At which pressure does the mean nearest-neighbour distance of Cd4HgSe4S (R3m) come to 2.61 Å, within 0.01 Å? We answer this with PBE runs in SIESTA 5.4.2. We can run the calculations only at 0, 2, 4 and 6 GPa.

Starting point 4 GPa. Result: 2.58 Å.
The current value is too low. Because pressure usually brings the atoms closer together, the search continues with 0 GPa and gets 2.64 Å.
A straight line through the last two runs reaches the target at about 2.0 GPa. The nearest available setting is 2 GPa, and it gives 2.61 Å.
The run at 2 GPa gives 2.61 Å, which meets the target of 2.61 Å. The search takes three runs.